## Crystals of three elements: screening by transverse speed of sound

Among 10 crystals of three elements, one is sought whose transverse speed of sound equals 1.609 km/s to within 0.070 km/s. Candidates are calculated in turn with PET-MAD-S 1.6, using UPET.

Earlier calculations provide the volume per atom for every candidate. These values are given in the following table.

| candidate | volume per atom (Å³) |
|---|---|
| Hf3CN2 (Immm) | 11.9 |
| HfVSi2 (Pmmm) | 15.1 |
| In4CuAg (I422) | 21.0 |
| LiIn2Pt (Heusler) | 17.5 |
| In3SbAs2 (I-4m2) | 30.5 |
| HgZnTe2 (R3m) | 31.9 |
| Li2Al3Ag3 (Pmmn) | 16.0 |
| Si5Ge8Sn3 (Pmm2) | 24.0 |
| In5As3P2 (R3m) | 27.3 |
| ScBS3 (R-3c) | 19.3 |

The selection is guided by a trend found earlier for crystals of three elements: those with a larger volume per atom tend to have a lower transverse speed of sound.

For In3SbAs2, the first candidate, the calculation yields 2.042 km/s.

Since the value is too high, HgZnTe2 is calculated next, its volume per atom (31.9 Å³) being larger. The result is 1.607 km/s.

This value agrees with the target of 1.609 km/s within the tolerance, so this crystal is the one sought.